We want a volume per atom of 12.671 Å³ for NaLaScNbO6 (C2/m), within 0.010 Å³. The setting to change is the strain along [100] under uniaxial stress. All runs are PBEsol calculations in VASP. The available settings are 0, +1, +2 and +3 %. Runs at any other setting are not possible.

The first setting is 0 %. It gives 12.596 Å³.

So far the result is too low. Because stretching a crystal usually gives it more volume, the next setting is +1 %. It gives 12.669 Å³. We have reached the target. The setting is +1 %, and the value is 12.669 Å³.